The share of Nb replaced by Mo at which NbN (WC type) reaches a target density of states near the Fermi level

The aim was to find the share of Nb replaced by Mo that brings the density of states near the Fermi level of NbN (WC type) to 0.200 states/eV per atom, within 0.008 states/eV per atom. The calculations used HSE06 in the unnamed plane-wave code. No setting other than 0, 5.56, 12.5 and 25 % is accessible to the calculations.

At 0 %, the first calculation gave 0.053 states/eV per atom. At the end of the range, the first run fell short of the target. This leaves only settings on one side as candidates. We therefore turn to 5.56 %. It gives 0.065 states/eV per atom. The direction was right, but the step too small. We therefore continued to 12.5 % and obtained 0.123 states/eV per atom. From the last two runs, a linear estimate puts the target at about 21.7 %. The run at the nearest setting, 25 %, yielded 0.203 states/eV per atom. This lies within the tolerance of the target value. No further runs are needed.

The table below lists all runs described above in the order in which they were performed.

```
share replaced (%),DOS within 0.4 eV of the Fermi level (states/eV per atom)
0,0.053
5.56,0.065
12.5,0.123
25,0.203
```